Runs with PET-OMat-S in UPET 0.3.1 are used to find a crystal with a volume per atom of 9.4 Å³, within 0.2 Å³. There are 8 crystals that contain molybdenum to choose from, and they are calculated one at a time.

The table below lists the known mean atomic mass of each candidate.

```
candidate,mean atomic mass (u)
TaNbNiMo3 (Cmm2),103
Hf2Ti3MoN6 (Cm),57
Mo2AsP (Pmc2_1),74
MoTe3O12 (R-3),42
W2Mo (C2/m),155
PdPt3Mo2 (Pmm2),147
W7Mo (P-4m2),173
Cr2WMoN4 (Fmm2),55
```

For crystals that contain molybdenum, earlier results link mean atomic mass and volume per atom. A higher value of one mostly comes with a higher value of the other. The choice of candidates follows this. Mo2AsP is calculated first. It gives 15.6 Å³. The value is above the target. The next candidate should have a lower mean atomic mass. Cr2WMoN4 has 55 u, and it gives 9.3 Å³. The tolerance is met. The search ends after two runs.